Among 10 crystals that contain osmium, the target is a maximum zone-centre phonon frequency without LO shift of 180 cm⁻¹ to within 10 cm⁻¹. Calculations use PBEsol in GPAW and treat one candidate at a time. The table below lists the bulk modulus of every candidate, taken from earlier calculations.

```
candidate	structure	bulk modulus (GPa)
LuYAgOs	F-43m	117
OsSi	P2_13	232
HfOs	CsCl type	241
OsSe2	Pnnm	162
OsPb	P2_13	160
OsB2	P6_3/mmc	342
OsAs2	Pnnm	185
OsTeSe	Pmn2_1	147
AlOs2Mo	Heusler	298
Al3GaOs2	C2	203
```

Earlier results for crystals that contain osmium show that those with a higher bulk modulus mostly have a higher maximum zone-centre phonon frequency without LO shift. This guides the choice of candidates.

The search begins with OsTeSe, which gives 268 cm⁻¹. Since the value is above the target, the next candidate has a lower bulk modulus: LuYAgOs at 117 GPa, giving 178 cm⁻¹. This crystal meets the target of 180 cm⁻¹, and the search stops here.